Calculations with PBE0@PBE in GPAW 26.7.0 were performed for one candidate at a time, to identify which of 14 films with (001) faces that contain oxygen has an electron affinity of 2.1 eV within 0.1 eV. Structural relaxation was carried out beforehand with PBE.

The candidates and their band gaps, as obtained in earlier calculations, are as follows.

```
candidate    crystal structure                    film  band gap (eV)
Li2CO3(001)               C2/c                   8.7 Å           7.44
NaLuO2(001)           I4_1/amd                   7.5 Å           5.11
KIO4(001)               I4_1/a                   9.7 Å           5.38
NbInO4(001)               P2/c                  10.4 Å           5.06
ZrGeO4(001)             I4_1/a                   8.0 Å           6.27
HfGeO4(001)             I4_1/a                   7.9 Å           6.07
Ge3SO5(001)                  –  11 Å, S at the surface           3.54
ZrHfO4(001)             P2_1/c                  10.8 Å           6.08
HfSnO4(001)             P2_1/c                  10.8 Å           4.67
SrMoO4(001)             I4_1/a                   9.1 Å           6.24
LaNbO4(001)             I4_1/a                   8.8 Å           6.67
AlPO4(001)                P2_1                   9.0 Å           6.43
ZnP2O6(001)               C2/c                   7.1 Å           4.63
ZrO2(001)               P2_1/c                   5.3 Å           6.58
```

Earlier results for films with (001) faces that contain oxygen show that those with a larger band gap mostly have a smaller electron affinity. This trend guided the choice of candidates.

The first candidate is AlPO4(001), with an electron affinity of 3.1 eV.

This is above the target, so a crystal with a larger band gap was chosen next: Li2CO3(001), whose band gap is 7.44 eV. It gives 0.5 eV.

Linear estimate: a band gap of about 6.82 eV. Nearest remaining candidate: LaNbO4(001), with 6.67 eV. Result: 1.8 eV.

A straight line through the last two points reaches the target at a band gap of about 6.49 eV. Among the candidates not yet calculated, ZrO2(001) (6.58 eV) is closest and yields 2.1 eV.

The result matches the target of 2.1 eV within the tolerance, so this is the crystal sought.